For In2HgSe4 (I-4), the aim is to find the share of In replaced by Al at which the volume per atom becomes 27.61 Å³, within 0.10 Å³. This was done with PET-OMAD-S, using UPET 0.3.1. I should say that runs are possible at 0, 25, 50, 75 and 100 % and at nothing in between.

I started at 100 %, which gave 25.29 Å³. Next comes 75 %, with a result of 25.89 Å³. The reason for this choice is that the first run, at an end of the available settings, gave a value that was too low, which leaves only one side open. The linear estimate from the two latest runs is about 3 %. At 0 %, the nearest setting available, the result was 28.23 Å³. A straight line through the last two runs reaches the target at about 20 %. The nearest setting available is 25 %, which gave 27.65 Å³. That meets the target within the tolerance, so there was no need to go further. In all, the search used four runs.